# A worked search: ionisation energy across films with (001) faces

We have 9 films with (001) faces. We want one with an ionisation energy of 8.0 eV, give or take 0.2 eV. Each candidate is calculated in turn, using HSE06 in VASP. The structures used here were not relaxed with the same method. They had been relaxed with PBEsol first.

We already know the band gap of every candidate from earlier calculations. Here they are.

```
candidate      crystal structure                     film  band gap (eV)
InI(001)                    Cmcm                    9.4 Å          2.162
KSbO2(001)                  C2/c                   11.5 Å          2.864
Sr2PbSe3(001)                  –   9 Å, Sr at the surface          1.812
Ca3AsN(001)                 Pnma                   13.3 Å          0.951
CsAgCl2(001)                   –  14 Å, Ag at the surface          3.556
ScN(001)               rock salt                   18.0 Å          0.863
CaMgSi(001)                 Pnma                    8.2 Å          0.507
TiO2(001)                   Pbcn                    4.9 Å          4.034
Sr2Cd3O5(001)                  –  12 Å, Sr at the surface          1.837
```

In earlier results for films with (001) faces, band gap and ionisation energy mostly rise together. So we pick candidates by their band gap.

First up: Sr2PbSe3(001). We get an ionisation energy of 4.5 eV.

To bring the value up, the next candidate has a larger band gap: TiO2(001) (4.034 eV). The result is 8.0 eV.

This crystal is the one we were looking for.